For ZnO (wurtzite), we look for the pressure that gives an elastic constant C13 of 104.8 GPa within 3.0 GPa, using PET-OMAD-S calculations in UPET 0.3.1. Runs are possible only at 0, 4, 8 and 12 GPa, and the search therefore stays within this set.

At 4 GPa, the first calculation yields 126.6 GPa. This is too high, and one run does not show which way to go, so we make a second run at 8 GPa. It gives 147.7 GPa.

A straight line through the two latest runs points to about −0.1 GPa. The closest available setting, 0 GPa, returns 106.6 GPa. This is close enough to the target of 104.8 GPa, and the protocol ends after three runs.